For PtRu (WC type), the volume per atom is to reach 14.57 Å³, within 0.05 Å³. The biaxial strain in the (11-20) plane needed for this is found with PBEsol calculations in GPAW. The calculations cover only the settings -3, -1.5, 0, +1.5 and +3 %.

At 0 %, the first run gives 14.21 Å³. The result so far is too low. Since stretching a crystal usually gives it more volume, the next setting is +1.5 %. It gives 14.45 Å³. This is closer, but still short of the target. The next run goes on to +3 %. It gives 14.71 Å³. The best available setting is +1.5 %, with 14.45 Å³. It is not within the tolerance of the target, 14.57 Å³. The target falls between the results of the neighbouring settings +1.5 % and +3 %. Interpolating linearly between them gives about +2.2 %.